The aim is to find the biaxial strain in the (001) plane at which Zr2TiSiO8 (I-4m2) has a mean nearest-neighbour distance of 1.813 Å within 0.001 Å, using MACE-MPA-0 calculations in MACE. Runs are available only at -2, -1, 0, +1 and +2 %.

At 0 %, the starting point, the result is 1.804 Å. The current value is too low, and stretching a crystal usually moves its atoms apart. This points to +2 % as the next setting. It gives 1.816 Å. Between 0 % and +2 % lies the target, so +1 % is run and gives 1.811 Å. The available settings do not reach 1.813 Å within the tolerance. It lies between the results for +1 % and +2 %, which are neighbours. +1 % is nearest, with 1.811 Å. By linear interpolation, the target corresponds to about +1.4 %.